## Density of Ta2MoO8 (Cmm2) as a function of pressure

For Ta2MoO8 (Cmm2), the pressure is varied until the calculated density equals 6.557 g/cm³ within 0.020 g/cm³. All runs use PBEsol in VASP. Calculations are available only at the following settings: 0, 5, 10 and 15 GPa.

The search begins at 0 GPa, which gives 6.407 g/cm³. The value so far is too low. Since pressure raises the density, the next run uses 10 GPa, which gives 6.691 g/cm³. From a straight line through the previous two points, the target should be reached at roughly 5.3 GPa. The next run, at 5 GPa, gives 6.554 g/cm³. The result is close enough to the target, and the search stops after three runs.